Among 9 crystals that contain sulfur, we look for a minimum direct gap of 1.559 eV, within 0.080 eV. One candidate at a time, r2SCAN+D4 calculations in VASP give the minimum direct gap. We take the structures from an earlier relaxation with PBEsol. The table lists the mean atomic mass of each candidate, which is already known.

```
candidate         mean atomic mass (u)
AgBiS2 (R-3m)                    95.24
Al2S3 (R-3c)                     30.03
Ag3SbS3 (R3c)                    77.36
Zn2Cd3Se2S3 (Cm)                 72.21
Cd3S3O10 (P2_1)                  37.09
Na6LiAgS4 (C2/m)                 31.75
RbBiS2 (R-3m)                    89.64
MgCd2TeS2 (P3m1)                 73.47
InS (Pnnm)                       73.44
```

We choose candidates using a trend from earlier results for crystals that contain sulfur: where the mean atomic mass is higher, the minimum direct gap is mostly smaller.

We start with Na6LiAgS4, which gives 3.178 eV. The result is too high. Next comes Zn2Cd3Se2S3, whose mean atomic mass is higher at 72.21 u, and it yields 1.562 eV. So this crystal is the one we look for, found after two runs.